We search 13 crystals that contain calcium for one with an effective electron mass of 0.159 mₑ, within 0.020 mₑ. Each candidate is calculated in turn with PBEsol in the unnamed code. The table below lists the minimum direct gap of each candidate, taken from earlier calculations.

```json
[
  {"candidate": "SrCaH4", "structure": "Pmn2_1", "minimum direct gap (eV)": 3.54},
  {"candidate": "Ba2CaTi3O9", "structure": "Cmmm", "minimum direct gap (eV)": 1.94},
  {"candidate": "BaCaSn2O6", "structure": "Pm", "minimum direct gap (eV)": 1.38},
  {"candidate": "BaSrCa2Sb2O", "structure": "I4mm", "minimum direct gap (eV)": 0.53},
  {"candidate": "CaAlGaSe4", "structure": "I-4", "minimum direct gap (eV)": 2.31},
  {"candidate": "Sr2CaGa3Ge3H3", "structure": "R3", "minimum direct gap (eV)": 0.57},
  {"candidate": "CaInAsO", "structure": "P6_3mc", "minimum direct gap (eV)": 0.76},
  {"candidate": "CaSnO3", "structure": "cubic perovskite", "minimum direct gap (eV)": 2.73},
  {"candidate": "SrCaTi2O6", "structure": "Amm2", "minimum direct gap (eV)": 2.47},
  {"candidate": "CaHgSO", "structure": "P6_3mc", "minimum direct gap (eV)": 0.75},
  {"candidate": "SrCaPI", "structure": "Pmm2", "minimum direct gap (eV)": 1.09},
  {"candidate": "CaSc2ZrO6", "structure": "P4/mmm", "minimum direct gap (eV)": 1.43},
  {"candidate": "CaHf2PbO6", "structure": "P4/mmm", "minimum direct gap (eV)": 3.45}
]
```

Earlier work on crystals that contain calcium shows that their effective electron masses mostly grow with their minimum direct gaps, so the minimum direct gap of a candidate is a fair guide to its effective electron mass.

1. For SrCaPI, the first candidate, the effective electron mass is 0.310 mₑ.
2. Too high, so we pick a smaller minimum direct gap. For BaSrCa2Sb2O, with 0.53 eV, we get 0.141 mₑ.

This crystal meets the target of 0.159 mₑ, so the search stops after two runs.